**Which of the crystals that contain indium has the wanted longitudinal speed of sound**

Which of 12 crystals that contain indium has a longitudinal speed of sound of 6.04 km/s, within 0.20 km/s? The longitudinal speed of sound is calculated for one candidate at a time with PBEsol in the unnamed code.

Below, the mean atomic mass is listed for each candidate. These values are already known.

```
candidate           mean atomic mass (u)
Al5InAs6 (Pmm2)                    58.27
AlGaIn4As6 (P3m1)                  83.79
AlGaIn4P6 (P3m1)                   61.82
In2HgTe4 (I-42m)                  134.38
In6SbAs4P (P3m1)                   95.11
Y3Sc2InN6 (C2/m)                   46.29
Sc3AlInN5 (Cm)                     34.67
AlGaIn4N6 (P3m1)                   53.34
Al3Ga2InP6 (Cm)                    43.42
AlGa2In3Sb6 (C222)                103.45
Sc3In2N5 (Immm)                    43.45
GaIn3P4 (Pm)                       67.26
```

Earlier results for crystals that contain indium show that those with a higher mean atomic mass mostly have a lower longitudinal speed of sound. This guides the choice among the candidates.

Starting with Sc3In2N5, we obtain a longitudinal speed of sound of 7.69 km/s. The last value is too high. A higher mean atomic mass points to AlGaIn4P6, at 61.82 u, which gives 5.23 km/s. A straight line through the last two results puts the target at a mean atomic mass of about 55.77 u. Of the remaining candidates, AlGaIn4N6 comes nearest, with 53.34 u, and it gives 6.07 km/s. AlGaIn4N6 reaches 6.07 km/s, which meets the target of 6.04 km/s. This took three runs in total.